### Screening crystals of the NiAs type for a target density of states near the Fermi level

The task in this entry is to find, among 8 crystals of the NiAs type, one whose density of states near the Fermi level is 0.46 states/eV per atom within 0.02 states/eV per atom. Each candidate is calculated separately with r2SCAN+rVV10 in VASP 6.6.1. The structures used here had been relaxed beforehand with r2SCAN, not with the method of the calculations themselves. For every candidate I already have the mean atomic mass, as the following table shows.

| candidate | mean atomic mass (u) |
|---|---|
| RhB | 57 |
| SiC | 20 |
| NiAs | 67 |
| PdTe | 117 |
| CoAs | 67 |
| AlP | 29 |
| IrAs | 134 |
| NiSe | 69 |

For crystals of the NiAs type, earlier results show that a higher density of states near the Fermi level mostly comes with a higher mean atomic mass. This guides my choice among the candidates.

Beginning with AlP, I get 0.12 states/eV per atom. To bring the value up I take NiSe, whose mean atomic mass of 69 u is higher. It yields 0.64 states/eV per atom. A linear estimate from the last two results places the target near a mean atomic mass of 55 u. The closest remaining candidate is RhB (57 u). It gives 0.12 states/eV per atom. The value falls short of the target. Next comes NiAs, with a higher mean atomic mass of 67 u, and it gives 0.47 states/eV per atom. This crystal fits 0.46 states/eV per atom, and it ends the search after four runs.